### Finding the strain along [0001] under uniaxial stress that gives MgGeN2 (P3m1) a chosen transverse strain

At which strain along [0001] under uniaxial stress does the transverse strain of MgGeN2 (P3m1) reach -0.134 %, within 0.030 %? Calculations with PBE in GPAW answer this. A run can be set up at -1.6, -0.8, +0.8 and +1.6 %, but not at any other setting.

The first setting is -1.6 %, and it gives 0.324 %.

The current result is too high, and a crystal that is stretched in one direction usually shrinks across it. The search therefore continues with +0.8 %, which gives -0.143 %.

That meets the target within the tolerance, so the search finishes with two runs.